Search among crystals that contain magnesium for a given formation energy

The question is which of 15 crystals that contain magnesium reaches a formation energy of -2.57 eV/atom to within 0.10 eV/atom. Candidates are calculated one after another with optB86b-vdW in VASP. The candidates with their known mean atomic mass are as follows.

```
candidate              mean atomic mass (u)
SrMg2O3 (Immm)                           31
Y3Mg2Al (P-3m1)                          57
Mg3ZnO4 (P4/mmm)                         25
BaMg2O3 (Immm)                           39
Y3Mg2Zn (P-3m1)                          63
MgNiBi (half-Heusler)                    97
Mg5Se3S2 (I-4m2)                         42
Mg2Hg3SeS4 (R3m)                         86
MgCd5Te3Se3 (P3m1)                      101
Mg3ZnO4 (Cmmm)                           25
Na2MgSn (P6_3/mmc)                       47
MgPb5Te3Se3 (P3m1)                      140
MgGeAs2 (I-42d)                          62
MgZn2 (P6_3/mmc)                         52
MgMnBi (half-Heusler)                    96
```

For crystals that contain magnesium, previous results show that the formation energy is mostly higher where the mean atomic mass is higher. The next candidate is chosen with this in mind. First to be calculated is Na2MgSn, with -0.24 eV/atom. Above target. Next: Mg3ZnO4 (P4/mmm), lower mean atomic mass (25 u). Result: -2.61 eV/atom. This crystal meets the target of -2.57 eV/atom, which concludes the search after two runs.